Crystals that contain magnesium: selection by volume per atom

The task is to find which of 11 crystals that contain magnesium has a volume per atom of 34.6 Å³, within 0.7 Å³. Single-candidate runs with PET-OMat-S+D3(BJ) in UPET 0.3.1 are used.

Each candidate is listed with its mean atomic mass, which is already known.

| candidate | structure | mean atomic mass (u) |
|---|---|---|
| Mg3Sb2 | P-3m1 | 63 |
| CaMg2Cl6 | C2/m | 33 |
| Mg2IBr3 | P3m1 | 69 |
| Mg2HfGeO6 | R3 | 40 |
| MgB2C2 | P-3m1 | 14 |
| Mg2Hg3Te5 | Imm2 | 129 |
| Mg4Te2SeS | Pm | 58 |
| MgZn3O4 | Pmm2 | 36 |
| SrMgSe2 | R-3m | 67 |
| MgAl2C2 | P-3m1 | 20 |
| MgZrTiO5 | Cmc2_1 | 30 |

Earlier results for crystals that contain magnesium show that those with a higher mean atomic mass mostly have a larger volume per atom. This guides the choice of candidates. Mg3Sb2 is taken first. Result: 25.3 Å³. The value is below the target. The next candidate, Mg2IBr3, has a higher mean atomic mass (69 u) and gives 28.1 Å³. This is too low, so a crystal with a higher mean atomic mass is next: Mg2Hg3Te5, with a mean atomic mass of 129 u. It gives 34.2 Å³. This meets the target within the tolerance, and the search among the crystals ends here.